Which of 13 crystals that contain sulfur has a density of 4.467 g/cm³, within 0.100 g/cm³? The density is calculated with LDA in SIESTA, one candidate at a time. The following table gives the mean atomic mass, which is known in advance for all candidates:

| candidate | structure | mean atomic mass (u) |
|---|---|---|
| SrS | rock salt | 60 |
| Ta2NiS5 | Cmcm | 73 |
| Ni2SeS | P3m1 | 57 |
| SbS | NiAs type | 77 |
| TiSeS | R3m | 53 |
| Zn3CdHgS5 | R3m | 67 |
| CrAuS2 | R-3m | 78 |
| As3Se2S | P-3m1 | 69 |
| ScSb3Te5S | R3m | 108 |
| MgZnS2 | R-3m | 38 |
| HfSnS4 | C2/m | 71 |
| Cd4SeS3 | Pm | 78 |
| RbLiS | P4/nmm | 41 |

For crystals that contain sulfur, the mean atomic mass and the density mostly rise together in earlier results, with a higher mean atomic mass going with a higher density. The choice below follows this.

The search begins with HfSnS4, whose density is 5.581 g/cm³.

Since the result is too high, we pick a crystal with a lower mean atomic mass, namely Ni2SeS (57 u), and get 5.987 g/cm³.

The result for Ni2SeS moved away from the target, against the rule of thumb, so mean atomic mass is not all that counts. The search goes on. With the value above the target, MgZnS2 is chosen for its lower mean atomic mass of 38 u. It yields 2.891 g/cm³.

Next, a linear estimate from the last two results gives a mean atomic mass of about 48 u, so TiSeS (53 u) is calculated. It gives 4.528 g/cm³.

Here the search ends, since this is the crystal we wanted.